For RbCl (rock salt) we search for the pressure that gives a band gap of 5.058 eV within 0.010 eV. Each run is a PBEsol calculation in Quantum ESPRESSO. Only 0, 0.5, 1 and 2 GPa are available as settings for a run.

Starting point: 0 GPa, which gives 4.901 eV. Because the first run already used an extreme setting and its value was too low, the search can only move in one direction. We tried 0.5 GPa next, which gives 4.986 eV.

Drawing a straight line through the last two points puts the target near 0.92 GPa. So we go to 1 GPa, which gives 5.064 eV. That is within the tolerance, so the search ends here.